The aim is a transverse strain of 0.479 % (tolerance 0.040 %) for Co2Rh (P-6m2), to be reached by varying the strain along [0001] under uniaxial stress. Calculations use PBE in VASP 6.6.1. The accessible settings are restricted to -2, -1, +1 and +2 %.

At -1 %, the initial calculation yields 0.234 %. -2 % is chosen next because the value is too low and a crystal that is stretched in one direction usually shrinks across it. This run gives 0.485 %. This lies within the tolerance, and the search ends after two runs. Linear interpolation places exactly 0.479 % at roughly -1.98 %.